The aim is to find, among 13 crystals that contain arsenic, one with a density of 5.085 g/cm³, within a tolerance of 0.090 g/cm³. The calculations use PBE+D3(BJ) in CP2K and are done one candidate at a time.

For all candidates the mean atomic mass is already known. It is listed here.

```
candidate     structure  mean atomic mass (u)
In3SbAs2          I-4m2                102.68
Ga2In5As6N          R3m                 84.08
CaZnAsI            Pmm2                 76.82
ZnPbAsI            Pmm2                118.60
AlGaIn2Sb3As       Amm2                 95.82
Mg3As2            P-3m1                 44.55
AlInSbAs           Pmm2                 84.62
GaAsTeSe2           R3m                 86.04
Ga5InSb2AsP3         Pm                 72.90
In2CuAsS2         I-4m2                 72.04
AlGa2As3           Imm2                 65.20
AlBAsN            P-6m2                 31.68
Al2BiAs            P3m1                 84.47
```

The choice is guided by what earlier results show for crystals that contain arsenic: where the mean atomic mass is higher, the density is mostly higher as well. We start with GaAsTeSe2. Its density is 5.983 g/cm³. Since the result exceeds the target, the next choice is AlGa2As3, whose mean atomic mass of 65.20 u is lower. It yields 4.692 g/cm³. Drawing a straight line through the last two results, we expect the target near a mean atomic mass of 71.54 u. In2CuAsS2, with 72.04 u, is the nearest remaining candidate and gives 5.073 g/cm³. This crystal meets the target of 5.085 g/cm³, and the search stops after three runs.